## Candidates among crystals of space group R3m for a required volume per atom

A volume per atom of 30.338 Å³, within 0.600 Å³, was sought among 11 crystals of space group R3m by calculating one candidate at a time with AM05 in SIESTA.

Each candidate's mean atomic mass, known beforehand, is shown below.

\begin{tabular}{lr}
\hline
candidate & mean atomic mass (u) \\
\hline
Mg3Zn4Se5S2 & 56.7 \\
Mg3Cd4Se5S2 & 70.1 \\
Mg3ZnTe3Se & 75.0 \\
HfSi4Ge4C & 59.3 \\
CdHgS2 & 94.3 \\
SrCu4TeC & 68.8 \\
InTe3 & 124.4 \\
Mg3Hg4Se5S2 & 95.3 \\
CsS3Cl & 52.9 \\
Mg3ZnO4 & 25.3 \\
HfSi6Ge3C4 & 43.8 \\
\hline
\end{tabular}

In the search, use was made of the tendency, seen in earlier results for crystals of space group R3m, of a higher mean atomic mass to go mostly with a larger volume per atom.

First, HfSi6Ge3C4 was calculated, yielding a volume per atom of 14.444 Å³.

This result is too low, so a candidate with a higher mean atomic mass was taken next: Mg3Hg4Se5S2, with a mean atomic mass of 95.3 u. It gave 27.442 Å³.

Too low a result led to the choice of a crystal with a higher mean atomic mass, namely InTe3 (124.4 u), which yielded 30.286 Å³.

The search was accordingly concluded, this crystal being the one that was looked for.